Using UPET with PET-OMat-S+D3(BJ), we calculate the energy above the bulk of 10 sheets that contain platinum one at a time until one comes within 0.009 J/m² of 0.422 J/m². From earlier calculations, we have the following values of layer spacing for the candidates.

```
candidate       form  layer spacing (Å)
PtSn2Se4S2  2 layers               5.68
PtO2        2 layers               4.25
HfPtS4      2 layers               5.71
Pt3SnS8     2 layers               5.02
Pt4SeS7     3 layers               4.78
Pt3Se5S     2 layers               4.98
Pt2Sn2SeS7  2 layers               5.48
PtS2        3 layers               4.74
PtSnSe2S2   3 layers               5.33
PtSnSe3S    4 layers               5.36
```

Looking at earlier results for sheets that contain platinum, a larger layer spacing usually comes with a lower energy above the bulk. The search makes use of this.

First up is PtS2, which gives 0.639 J/m². Too high, so a larger layer spacing is called for. The next choice is PtSn2Se4S2, at 5.68 Å, and it yields 0.438 J/m². With the result above the target, we try HfPtS4, whose layer spacing of 5.71 Å is larger. Its result is 0.425 J/m². That does it. The calculation for HfPtS4 gives 0.425 J/m², which meets the target after three runs.